### Candidates from crystals that contain sodium for a required volume per atom

Search over 15 crystals that contain sodium for a volume per atom of 12.03 Å³, to within 0.70 Å³. Calculations: PBEsol in GPAW, one crystal at a time.

The mean atomic mass of each candidate is already known:

| candidate | mean atomic mass (u) |
|---|---|
| NaInTe2 (I4/mcm) | 98.25 |
| Na3CuH4O4 (Cm) | 16.71 |
| NaBiS2 (I4_1/amd) | 74.02 |
| Cs2NaBiF6 (P4/mmm) | 61.18 |
| NaMgSb (P4/nmm) | 56.35 |
| Na4TiZn2SnSe6S2 (Cm) | 57.95 |
| NaTaN2 (R-3m) | 57.99 |
| NaV2O5 (Pmmn) | 25.61 |
| NaGaS2 (I-42d) | 39.21 |
| NaLaSe2 (R-3m) | 79.96 |
| NaMnAs (P4/nmm) | 50.95 |
| CsNaF2 (P4/mmm) | 48.47 |
| NaAu3 (Fm-3m) | 153.47 |
| NaMoSO (R3m) | 41.75 |
| NaLaMg4Sb4 (P2/m) | 74.62 |

Guide for the search: among crystals that contain sodium, the mean atomic mass and the volume per atom have mostly risen together in earlier results, a higher mean atomic mass going with a larger volume per atom.

Run 1: NaGaS2, with a volume per atom of 22.77 Å³. Since the last result is too high, tried Na3CuH4O4 (a lower mean atomic mass, 16.71 u) and got 10.27 Å³. Linear estimate from the last two results: target near a mean atomic mass of 19.88 u. Closest remaining candidate is NaV2O5 (25.61 u). Result: 12.30 Å³. This crystal meets the target of 12.03 Å³. Search ended after three runs.